### Finding the biaxial strain in the (0001) plane that gives AlGaInN3 (P3m1) the wanted density

Calculations with UPET 0.3.1 at the PET-MAD-S 1.6+D3(BJ) level are employed to determine the biaxial strain in the (0001) plane at which the density of AlGaInN3 (P3m1) equals 5.899 g/cm³ within 0.010 g/cm³. It should be kept in mind that the available settings are limited to -2.4, -1.6, -0.8 and 0 %.

The first run, at 0 %, gives 5.716 g/cm³. The result so far was too low, and since stretching a crystal usually lowers its density, the next run used -0.8 %, which gave 5.787 g/cm³. Linear estimation from the two most recent results places the target near -2.06 %. The closest setting on offer is -2.4 %, where the result is 5.931 g/cm³. The values at -2.4 % and -0.8 % fall on either side of the target, which leads to a calculation at -1.6 % between them, with the result 5.858 g/cm³. Although the neighbouring settings -2.4 % and -1.6 % bracket the target of 5.899 g/cm³, neither result lies within the tolerance, so no setting meets the requirement. Of the two, -2.4 % comes closest with 5.931 g/cm³, and linear interpolation places the target at about -2.05 %.